The question addressed here is the strain along [111] under uniaxial stress needed for the density of TiPtGe (half-Heusler) to reach 10.085 g/cm³ within 0.007 g/cm³. It is answered by PBEsol calculations run in Quantum ESPRESSO. Calculations are available only at -1, 0, +1 and +2 %.

The first run, at 0 %, gives 10.131 g/cm³.

It is known that stretching a crystal usually lowers its density. Given a result that is too high, the search continued with +2 %, which gave 10.043 g/cm³.

A linear estimate from the last two runs places the target near +1.0 %. The closest setting that can be used is +1 %, and it yields 10.087 g/cm³.

The result is close enough to 10.085 g/cm³ to lie within the tolerance, so the search stops here.

For reference, the runs described above are listed below in the sequence in which they were made.

| strain (%) | density (g/cm³) |
|---|---|
| 0 | 10.131 |
| 2 | 10.043 |
| 1 | 10.087 |